# Looking for a crystal with a chosen band gap among crystals of space group I-4m2 that contain sulfur

Among 9 crystals of space group I-4m2 that contain sulfur, I searched for the one whose band gap is 0.509 eV, with a tolerance of 0.070 eV. I calculated the band gap for each candidate in turn using PBEsol in GPAW. The following table shows the formation energy of the candidates, as known from earlier calculations.

| candidate | formation energy (eV/atom) |
|---|---|
| MgZn2SeS2 | -0.96 |
| MgCd2SeS2 | -0.87 |
| KCdCuS2 | -0.66 |
| MgHg2SeS2 | -0.61 |
| LiCuAgS2 | -0.26 |
| Zn3SeS2 | -0.77 |
| LiZnAgS2 | -0.47 |
| TaTeS | -0.70 |
| GeBi2Te2S2 | -0.10 |

Among crystals of space group I-4m2 that contain sulfur, a higher formation energy mostly goes with a smaller band gap, according to earlier results. This helped me decide which candidate to try.

The first candidate I calculated was KCdCuS2, and its band gap came out as 0.850 eV.

The value was too high. I therefore picked LiZnAgS2, with a higher formation energy of -0.47 eV/atom, and got 0.479 eV.

I took this crystal as the answer, having made two runs.